In-plane stress of Sn2SeS3 (P3m1) as a function of biaxial strain in the (11-20) plane

The biaxial strain in the (11-20) plane required for Sn2SeS3 (P3m1) to have an in-plane stress of −2.550 GPa, within a tolerance of 0.200 GPa, is found through a series of PET-OMat-S+D3(BJ) calculations in UPET 0.3.1. Runs can be carried out at -3, -1.5, +1.5 and +3 %, and at no other setting.

The first run, at −1.5 %, gives −1.268 GPa.
It is known that more stretching needs more tensile stress. As the result so far is too high, the search moves to −3 %, where the value is −2.604 GPa.
The target of −2.550 GPa is thereby met within the tolerance, and the search ends after two runs.
Interpolation between the runs places a value of exactly −2.550 GPa at about −2.94 %.